For YAl3O6 (R3), the strain along [0001] under uniaxial stress is sought at which the volume per atom equals 9.598 Å³ to within 0.007 Å³. The calculations employ SCAN+rVV10 and were run in VASP. Calculations can be carried out only at the following settings: 0, +0.75, +1.5 and +2.25 %.

The initial run was made at +2.25 % and produced 9.642 Å³.

The value obtained so far is too high. Since stretching a crystal usually gives it more volume, the next run was made at +0.75 %, which gives 9.547 Å³.

On a straight-line estimate through the last two results, the target lies at about +1.56 %. The next run was therefore made at +1.5 %, the nearest possible setting, and gave 9.594 Å³.

The tolerance is met, and the search is accordingly closed.